For ZrTiO4 (C2/m), I look for the biaxial strain in the (010) plane that brings the density to 4.20 g/cm³, with a tolerance of 0.01 g/cm³. Each run is a PBEsol calculation in VASP 6.6.1. The settings at which I am able to carry out runs are -0.75, 0, +0.75 and +1.5 %.

At 0 % the calculation gives 4.24 g/cm³.

My result is too high at this point. Since stretching a crystal usually lowers its density, the next setting should be +0.75 %. It gives 4.20 g/cm³. The result is close enough to the target, so I end the search after two runs.